## Tuning the ionisation energy of BP (wurtzite) by thickness of a film with (10-10) faces

The aim was to find the thickness of a film with (10-10) faces at which BP (wurtzite) attained an ionisation energy of 5.02 eV within 0.01 eV. Calculations were performed with PBEsol in SIESTA. Prior to these calculations, the structures were relaxed with r2SCAN. Only the settings 8.3, 11, 13.8 and 16.5 Å were available for the calculations.

The search began at 13.8 Å, which gave 4.95 eV. With the value below the target and only one run available, the direction was unknown. A second run at 8.3 Å gave 5.14 eV. Since the target fell between the values obtained at 8.3 Å and 13.8 Å, an intermediate run at 11 Å followed and yielded 5.02 eV. The target of 5.02 eV was thus met within the tolerance, and no further runs were made.